The question addressed here is which share of Zn replaced by Mg gives Zn3CdO4 (Amm2) a band gap of 0.707 eV, with a tolerance of 0.070 eV. The answer is obtained from r2SCAN calculations in Quantum ESPRESSO 7.5. All calculations were performed on structures that had been relaxed beforehand with PBEsol. The set of admissible settings is restricted to 0, 33.3, 66.7 and 100 %.

Starting at 33.3 %, the value obtained is 1.136 eV. As the value is too high and its dependence on the setting is not yet known, the next run is made at 0 %, with the result 0.741 eV. The result matches the target within the tolerance, and the workflow stops after two runs.